## Required pressure for a given band gap of MgS (rock salt)

I want to know at what pressure the band gap of MgS (rock salt) comes to 4.44 eV, within 0.01 eV, and I determine this from G0W0@PBE calculations run in ABINIT 10.8.3. Before these calculations, all structures had been relaxed with PBE. I can run the calculation at 0, 2.5, 5 and 10 GPa and at no other setting.

My first setting was 5 GPa, which gives 4.31 eV. That is too low, and one run does not tell me which direction to go, so I tried 10 GPa next. It gives 4.44 eV. This is close enough to the target of 4.44 eV, and the search ends after two runs.